The question is which of 10 crystals that contain germanium has a volume per atom of 12.44 Å³, within 0.60 Å³. We calculate the volume per atom one candidate at a time, with LDA in SIESTA. For every candidate we already have the mean atomic mass, and the table gives it.

| candidate | structure | mean atomic mass (u) |
|---|---|---|
| SiGe6Pb | Amm2 | 83.9 |
| NiPdGe | P6_3/mmc | 79.2 |
| Sc2GeTe2Se2 | I-4m2 | 82.2 |
| Ge6SnPb | P3m1 | 95.2 |
| Co4Si3Ge | R3 | 49.1 |
| PtGe2 | Cmce | 113.4 |
| Ge2As2O5 | P-3m1 | 41.7 |
| Si6GeSnO16 | C2/m | 25.7 |
| Si9Ge5 | R3m | 44.0 |
| Ge4C | Imma | 60.5 |

We are guided by earlier results for crystals that contain germanium, in which those with a higher mean atomic mass mostly show a larger volume per atom.

The search begins with Ge4C, whose volume per atom turns out to be 18.36 Å³.

Too high. The next candidate, Ge2As2O5, has a lower mean atomic mass of 41.7 u and gives 12.57 Å³.

The search is complete after two runs, since this crystal meets the requirement.